We want to find, among 9 crystals that contain titanium, one with an effective electron mass of 2.048 mₑ give or take 0.060 mₑ. Each candidate is calculated in turn using VASP with r2SCAN. We started from structures that had been relaxed with PBEsol. The table below lists the band gap of each candidate, taken from earlier calculations.

```
candidate          structure  band gap (eV)
MgTi2ZnO6                 Cm           3.49
CaTiO3      cubic perovskite           2.34
ZrHfTiSiO8               I-4           3.56
Ba2SrTi3O9              P4mm           2.23
Sr2HfTiO6               P4/m           2.91
Ti3SnSe8                 P-4           1.15
Zr2HfTiO8               C222           3.48
Ba3HfTi2O9              Cmm2           2.68
RbNaTiO3                C2/c           4.08
```

Earlier results for crystals that contain titanium show that those with a larger band gap mostly have a larger effective electron mass. This guides which candidate to try next.

1. The first candidate is MgTi2ZnO6, and its effective electron mass comes out at 1.481 mₑ.
2. Below target. Going to a larger band gap, we calculate RbNaTiO3 (4.08 eV) and get 2.065 mₑ.

That matches 2.048 mₑ within the tolerance, so this crystal is the one, found after two runs.